We look for the strain along [001] under uniaxial stress that gives Si7Sn (P2_1/m) a transverse strain of -0.424 %, within 0.040 %. Each run is a MACE-MPA-0 calculation in MACE. Runs were possible at a fixed set of settings only. These were -1.6, -0.8, +0.8 and +1.6 %.

At +0.8 %, the calculation gives -0.213 %. It is known that a crystal that is stretched in one direction usually shrinks across it. With the value too high, the search turns to +1.6 %. The result there is -0.425 %. That is within the tolerance, and the search ends.